## Finding the thickness of a film with (100) faces that gives GeO2 (rutile) a target electron affinity

Using revPBE+D3(BJ) in VASP 6.6.1, we looked for the thickness of a film with (100) faces at which the electron affinity of GeO2 (rutile) equals 6.156 eV to within 0.010 eV. Structure relaxation was done separately with PBEsol before the calculations shown here. Runs are only possible at the following settings: 6.6, 8.9, 11.1 and 13.3 Å.

The search begins at 6.6 Å, where the value is 5.958 eV. The first run used the setting at the very end of the range, and its result came out too low. That leaves only the settings on one side of it, so the next run used 8.9 Å, which gave 6.074 eV.

That moved in the right direction without reaching the target, so we continue to 13.3 Å and get 6.224 eV. The target falls between the values at 8.9 Å and 13.3 Å. A run at 11.1 Å, in between, yields 6.160 eV. With that, the result sits within the tolerance of the target, and the search closes after four runs.